Worked problem: a target density among crystals of space group P3m1 that contain nitrogen

Problem: which of 11 crystals of space group P3m1 that contain nitrogen has a density of 6.27 g/cm³, within 0.20 g/cm³? The density is calculated with r2SCAN in VASP 6.6.1, one candidate at a time.

The table gives the known mean atomic mass of the candidates:

| candidate | mean atomic mass (u) |
|---|---|
| Al3Sb2N | 56.41 |
| V4CN3 | 32.23 |
| Al3P2N | 26.15 |
| Hf2TiCN2 | 74.15 |
| Al3As2N | 40.80 |
| Ga5In3N8 | 50.32 |
| HfTiCN | 63.09 |
| GaInSbN | 80.08 |
| AlWCN | 59.21 |
| GaIn3N4 | 58.78 |
| ScBN2 | 20.95 |

For crystals of space group P3m1 that contain nitrogen, earlier results suggest that a higher mean atomic mass mostly comes with a higher density. The candidates are picked with this in mind.

1. The first candidate is Al3As2N, with a density of 3.70 g/cm³.
2. Too low. Next is AlWCN, chosen for its higher mean atomic mass of 59.21 u, and it gives 8.31 g/cm³.
3. Next comes Ga5In3N8, whose mean atomic mass of 50.32 u is nearest to 51.06 u, where a straight line through the last two results reaches the target. It gives 6.44 g/cm³.

Here the crystal meets the target of 6.27 g/cm³, and no further candidates need checking.